Selection of a crystal with a given transverse speed of sound from crystals of the NiAs type

Among 12 crystals of the NiAs type, one with a transverse speed of sound of 4.2 km/s ± 0.1 km/s is to be found. r2SCAN calculations in the unnamed plane-wave code are made for one candidate at a time. For reference, volume per atom is listed below for all candidates, taken from calculations made earlier.

\begin{tabular}{lr}
\hline
candidate & volume per atom (Å³) \\
\hline
ScS & 18.022 \\
AuSn & 22.996 \\
AlRh & 13.864 \\
ScSe & 20.649 \\
MoN & 9.957 \\
MoAs & 16.168 \\
AuPb & 25.497 \\
MoC & 10.452 \\
AlRu & 13.822 \\
SrO & 16.915 \\
BaO & 20.544 \\
PdSb & 20.622 \\
\hline
\end{tabular}

Earlier results for crystals of the NiAs type show that those with a larger volume per atom mostly have a lower transverse speed of sound. This was used to guide the choice of candidates.

A first calculation for MoC yields 5.1 km/s. With the result above the target, AlRh is calculated next, as its volume per atom of 13.864 Å³ is larger. This yields 3.1 km/s. The linear estimate from the last two results is a volume per atom of about 11.987 Å³. The remaining candidate nearest to that is AlRu, at 13.822 Å³, and it gave 3.8 km/s. Search outcome: no match. According to the guiding rule and the values computed so far, the wanted crystal should have a volume per atom in the range 10.452 Å³ to 13.822 Å³. No candidate left untested falls within this range. The closest value, 3.8 km/s, was given by AlRu.